At what biaxial strain in the (001) plane does the volume per atom of TaNbV2O8 (C222) come to 12.263 Å³ within 0.030 Å³? I determined this with PBE calculations in VASP 6.6.1. The available runs cover -4.5, -3, -1.5 and 0 % and nothing in between.

Starting at 0 %, I obtain 12.436 Å³. At this point the value was too high, and it is known that stretching a crystal usually gives it more volume. Following that, I tried -3 %, which gave 12.078 Å³. The linear estimate from the last two points is -1.4 %. I take -1.5 % as the nearest available setting. It gives 12.262 Å³. That is within the tolerance, so I ended the search here after three runs.